This search looks for the biaxial strain in the (0001) plane that gives WMo3Se2S6 (P3m1) a volume per atom of 18.4 Å³, within 0.1 Å³. Each run is a calculation with PBE+D3(BJ) in GPAW 26.7.0. The calculations could be run only at 0, +1.5, +3 and +4.5 %.

We start at +4.5 %. The result is 19.2 Å³. The result is too high. Basic physics says that stretching a crystal usually gives it more volume. This makes +3 % the sensible next setting. It returns 18.7 Å³. The last two runs define a straight line. It hits the target at roughly +2.1 %. At +1.5 %, the nearest setting, the value is 18.3 Å³. This result is close enough to the target of 18.4 Å³. The search is over after three runs.

Here are all the runs, in the order they were carried out.

```
strain (%)  volume per atom (Å³)
4.5                         19.2
3                           18.7
1.5                         18.3
```